The question addressed here is which biaxial strain in the (010) plane gives RhRu11 (Amm2) a mean nearest-neighbour distance of 2.577 Å, to within 0.004 Å. Runs are carried out with r2SCAN+D3(BJ) in the unnamed plane-wave code. The set of permitted settings is limited to -2.4, -1.2, 0, +1.2 and +2.4 %, and any run must use one of these.

Starting at 0 % yields 2.624 Å. The value so far is too high. Since stretching a crystal usually moves its atoms apart, the next setting lies on the side this indicates, and -2.4 % gives 2.576 Å. The result is within tolerance, which concludes the search.